Finding a crystal with a chosen transverse speed of sound among crystals of space group P-43m that contain nitrogen

There are 14 crystals of space group P-43m that contain nitrogen to choose from. We look for one with a transverse speed of sound of 2.5 km/s, within 0.1 km/s. The transverse speed of sound is calculated with PET-OMat-S in UPET, one candidate at a time. The table below lists the mean nearest-neighbour distance of each candidate from earlier calculations.

| candidate | mean nearest-neighbour distance (Å) |
|---|---|
| AlIn3N4 | 2.026 |
| Al4P3N | 2.138 |
| Mg4VN4 | 2.061 |
| Y3GaN4 | 2.141 |
| Mg4MnN4 | 2.075 |
| B4PN3 | 1.668 |
| Mg4MoN4 | 2.097 |
| Sc3AlN4 | 2.014 |
| Mg4OsN4 | 2.089 |
| Sc3GaN4 | 2.054 |
| GaIn3N4 | 2.067 |
| InB3N4 | 1.718 |
| GaAl3N4 | 1.914 |
| ScAl3N4 | 1.946 |

We know something about crystals of space group P-43m that contain nitrogen from earlier results. When their mean nearest-neighbour distance rises, their transverse speed of sound mostly falls. So a candidate with a larger mean nearest-neighbour distance likely has a lower transverse speed of sound. We start with Al4P3N. The result is 4.7 km/s. The result is above the target. The next candidate should have a larger mean nearest-neighbour distance. We take Y3GaN4, whose mean nearest-neighbour distance is 2.141 Å. It gives 2.6 km/s. The target of 2.5 km/s is met by Y3GaN4, with 2.6 km/s. In total we made two runs.